The question is which strain along [001] under uniaxial stress gives Ba2Sn (Pnma) a volume per atom of 45.09 Å³, to within 0.04 Å³. I answered it with PBE calculations in GPAW. Runs are only available at 0, +1.5, +3 and +4.5 %.

At 0 % the result is 44.83 Å³. So far the result is too low. Because stretching a crystal usually gives it more volume, the setting moves to +3 %, which gives 45.31 Å³.

Drawing a straight line through the last two results gives about +1.6 %. At +1.5 %, the closest setting, the result is 45.07 Å³. That meets the target of 45.09 Å³ within the tolerance, so no further runs are needed.